**Matching a target change in volume per atom within silver-doped crystals**

Question: which of 10 silver-doped crystals reaches a change in volume per atom of 7.9 %, within 0.1 %? I compute candidates one by one using MACE-MPA-0 in MACE. The table below lists the distance to the site's neighbours of every candidate, taken from earlier calculations.

| candidate | crystal structure | defect | mean distance to neighbours (Å) |
|---|---|---|---|
| ZnBe3Te4 | R3m | Ag-doped, cell of 32 atoms | 2.71 |
| Rh3W | P6_3/mmc | Ag-doped, cell of 24 atoms | 2.76 |
| TiSiO4 | P321 | Ag-doped, cell of 36 atoms | 2.07 |
| K2MnTe2 | Ibam | Ag-doped, cell of 30 atoms | 2.89 |
| LiMg2 | P-3m1 | Ag-doped, cell of 24 atoms | 3.11 |
| CoRu2Sn | Heusler | Ag-doped, cell of 32 atoms | 2.73 |
| HfPdSi | Pnma | Ag-doped, cell of 24 atoms | 2.86 |
| TiAl4Cu | I-4m2 | Ag-doped, cell of 24 atoms | 2.81 |
| GeSnO4 | P-42_1m | Ag-doped, cell of 24 atoms | 2.11 |
| CdCu2SnTe2Se2 | Fmm2 | Ag-doped, cell of 32 atoms | 2.72 |

Within silver-doped crystals, earlier results link a larger distance to the site's neighbours to a smaller change in volume per atom in most cases. I let this steer the search. The first candidate is Ag-doped GeSnO4, and its change in volume per atom comes out as 0.1 %. That is too low, so I turn to a crystal with a smaller distance to the site's neighbours: Ag-doped TiSiO4, at 2.07 Å. It gives 8.0 %. It matches the target of 7.9 %, and I stop after two runs.